Among 13 crystals of space group Immm, one is sought whose formation energy equals -0.461 eV/atom to within 0.100 eV/atom. Candidates are calculated in turn with r2SCAN, using GPAW. The table below gives, for each candidate, the mean nearest-neighbour distance obtained in earlier calculations.

| candidate | mean nearest-neighbour distance (Å) |
|---|---|
| ReW3 | 2.717 |
| ZrHf2O6 | 2.191 |
| K2Au3 | 2.996 |
| ZrW2C3 | 2.185 |
| Zr3SiO8 | 1.917 |
| SiSn3O8 | 1.900 |
| HfSiSn2O8 | 1.912 |
| W2Mo | 2.642 |
| NbW3Si8 | 2.625 |
| HfSiGe2O8 | 1.850 |
| TaNb2P3 | 2.491 |
| Co3Ni2Si10 | 2.290 |
| Y2In3N5 | 2.349 |

The choice follows a trend seen in earlier results for crystals of space group Immm, in which a larger mean nearest-neighbour distance mostly goes with a higher formation energy.

1. ZrHf2O6 is calculated first and gives -3.718 eV/atom.
2. This is too low, so a crystal with a larger mean nearest-neighbour distance is taken next: K2Au3, whose mean nearest-neighbour distance is 2.996 Å. It gives -0.377 eV/atom.

This value agrees with the target of -0.461 eV/atom within the tolerance, so this crystal is the one sought.